Screening crystals that contain hafnium for a target elastic constant C11

The search looked for an elastic constant C11 of 227.43 GPa, within 10.00 GPa, among 11 crystals that contain hafnium. Each candidate was calculated in turn in UPET at the PET-OMAD-S level. The mean nearest-neighbour distance of each candidate, known from earlier calculations, was as follows.

| candidate | structure | mean nearest-neighbour distance (Å) |
|---|---|---|
| Hf3WCN3 | P4mm | 2.175 |
| Zr5Hf | P6/mmm | 2.945 |
| Hf2Zn3Rh3 | P4mm | 2.701 |
| HfPbO3 | cubic perovskite | 2.225 |
| ZrHf2C3 | P-3m1 | 2.310 |
| HfTaC2 | P4/nmm | 2.228 |
| HfNiSi | half-Heusler | 2.481 |
| HfWC | P3m1 | 2.174 |
| Hf6NbC4N3 | R3m | 2.253 |
| HfTi4CN4 | R3m | 2.132 |
| HfWC2 | P4/mmm | 2.219 |

The choice of candidates followed earlier results for crystals that contain hafnium, in which a larger mean nearest-neighbour distance mostly came with a lower elastic constant C11. First, Hf3WCN3 was taken, giving an elastic constant C11 of 449.75 GPa. Too high. The search moved to a larger mean nearest-neighbour distance and chose Hf2Zn3Rh3, at 2.701 Å, which gave 220.61 GPa. As this crystal met the target of 227.43 GPa, it was taken as the result of the search.